The search covers 11 films with (110) faces, looking for an ionisation energy of 5.44 eV with a tolerance of 0.09 eV. Each candidate is calculated separately with HSE06@PBE in GPAW 26.7.0. All structures were first relaxed with PBEsol and then used for these calculations. For each candidate, the band gap is known from earlier calculations and appears in the following table.

\begin{tabular}{lrrr}
\hline
candidate & crystal structure & film & band gap (eV) \\
\hline
HgS(110) & – & 10 Å, S at the surface & 1.293 \\
ZnO(110) & zinc blende & 6.5 Å & 3.020 \\
ZrSiSO3(110) & – & 9 Å, S at the surface & 3.421 \\
RbK2Cl3(110) & I4/mmm & 9.5 Å & 6.146 \\
Ta2O5(110) & Cmmm & 11.1 Å & 4.235 \\
CsCl(110) & CsCl type & 23.0 Å & 5.696 \\
PbSe(110) & – & 9 Å, Pb at the surface & 1.605 \\
Cs2SnCl6(110) & Fm-3m & 14.6 Å & 4.037 \\
CsF(110) & rock salt & 10.5 Å & 6.126 \\
AgCl(110) & rock salt & 9.6 Å & 2.394 \\
BAs(110) & zinc blende & 16.9 Å & 1.034 \\
\hline
\end{tabular}

The choice is guided by earlier results for films with (110) faces: in these, a larger band gap mostly comes with a higher ionisation energy.

The search opens with CsCl(110), at 6.44 eV. The value is too high, which points to a smaller band gap. The next candidate, ZrSiSO3(110) at 3.421 eV, gives 7.07 eV. Contrary to the rule of thumb, ZrSiSO3(110) takes the value further from the target, which shows that the band gap alone does not decide it. The search goes on. Since the result exceeds the target, the next choice is BAs(110), whose band gap of 1.034 eV is smaller. It yields 5.40 eV. BAs(110) meets the target with 5.40 eV, after three runs.